Search among 9 crystals that contain hafnium for a maximum zone-centre phonon frequency without LO shift of 554.22 cm⁻¹, tolerance 20.00 cm⁻¹. Method: PBEsol in GPAW, one candidate per run. The candidates and their volume per atom, as found in earlier calculations, are as follows.

<table>
<tr><th>candidate</th><th>volume per atom (Å³)</th></tr>
<tr><td>Hf2GeSnO8 (Cmmm)</td><td>11.7</td></tr>
<tr><td>CaHfO3 (cubic perovskite)</td><td>13.6</td></tr>
<tr><td>HfTiCN (P4/mmm)</td><td>10.8</td></tr>
<tr><td>HfHg2 (cubic Laves)</td><td>20.9</td></tr>
<tr><td>HfWSi (half-Heusler)</td><td>19.2</td></tr>
<tr><td>BaHfS3 (I4/mcm)</td><td>23.9</td></tr>
<tr><td>HfC (zinc blende)</td><td>15.7</td></tr>
<tr><td>KHfPBr2 (P-6m2)</td><td>30.4</td></tr>
<tr><td>HfSiC2 (R3m)</td><td>13.1</td></tr>
</table>

Earlier results for crystals that contain hafnium show that a larger volume per atom mostly goes with a lower maximum zone-centre phonon frequency without LO shift. This guides the choice. First candidate: HfTiCN. Its maximum zone-centre phonon frequency without LO shift is 654.85 cm⁻¹. Too high. Next is a crystal with a larger volume per atom: CaHfO3, at 13.6 Å³. It gives 647.64 cm⁻¹. Above target. Next candidate: HfC, whose volume per atom is larger at 15.7 Å³. Result: 561.38 cm⁻¹. That matches the target of 554.22 cm⁻¹. This is the crystal sought.